The aim is to find the strain along [110] under uniaxial stress at which CdSiP2 (I-42d) has a mean nearest-neighbour distance of 2.317 Å (tolerance 0.001 Å). Calculations were run with PBEsol in the unnamed code. The available settings are limited to -2.4, -1.6, -0.8 and 0 %.

At 0 %, the starting point, the result is 2.325 Å.

It is known that stretching a crystal usually moves its atoms apart. As the value at this point was too high, −1.6 % was chosen next and returned 2.317 Å. That lies close enough to 2.317 Å, and the search stops after two runs.